**Search for the share of Te replaced by Se that gives Mg2Cd2HgTe5 (C2) the wanted lattice parameter c**

For Mg2Cd2HgTe5 (C2), the share of Te replaced by Se was sought at which the calculated lattice parameter c equals 9.8161 Å within 0.0400 Å. All runs used PBEsol in the unnamed code. Only the settings 0, 40, 60, 80 and 100 % were accessible in the calculations.

Starting at 100 %, the calculation yields 9.5147 Å. The first run was made at one end of the available range, and its result was too low. Only settings on one side of it therefore remain, and the next run uses 80 %, which gives 9.6592 Å. From a straight line through the two most recent results, the target should be met at roughly 58 %. At 60 %, the nearest available setting, the result is 9.8008 Å. The result meets the target of 9.8161 Å within the tolerance, which ends the search.